My aim was to find the strain along [001] under uniaxial stress for which the mean nearest-neighbour distance of TaNb2C3 (Immm) comes to 2.2045 Å with an accuracy of 0.0006 Å. I did this with PBEsol in Quantum ESPRESSO 7.5. Only -2.25, -1.5, -0.75 and 0 % could be used as settings in my runs.

My first run, at 0 %, gave 2.2155 Å. The value so far was too high. Since stretching a crystal usually moves its atoms apart, I moved to -0.75 %, which gave 2.2136 Å. Since the change was in the right direction but too small, I continued to -2.25 % and got 2.2044 Å. Since this lies within the tolerance, I took it as the final result and stopped.

I have collected every run in the following table, keeping the order in which they were done.

| strain (%) | mean nearest-neighbour distance (Å) |
|---|---|
| 0 | 2.2155 |
| -0.75 | 2.2136 |
| -2.25 | 2.2044 |